Using VASP at the MGGAC level, we looked for a crystal among 9 crystals of space group P3m1 whose minimum direct gap is 2.16 eV, within 0.04 eV, one calculation at a time. The crystal structures had been relaxed beforehand with r2SCAN. Known values of the mean atomic mass for the candidates are as follows.

| candidate | mean atomic mass (u) |
|---|---|
| Al5InP6 | 36.30 |
| Sc2AlInN4 | 35.97 |
| Al3InN4 | 31.47 |
| Al5InN6 | 27.81 |
| Al5InAs6 | 58.27 |
| Cd3Te2S | 104.08 |
| Zn3Te2S | 80.57 |
| Al5InSb6 | 81.69 |
| BeCd2Se3 | 78.46 |

Going by earlier results for crystals of space group P3m1, candidates with a higher mean atomic mass should mostly have a smaller minimum direct gap, so the choice is made on that basis.

The search starts with Al5InP6, giving 2.79 eV. That is too high, so next is a crystal with a higher mean atomic mass: BeCd2Se3, at 78.46 u. It gives 2.15 eV. This meets the target of 2.16 eV, so it is the crystal in question.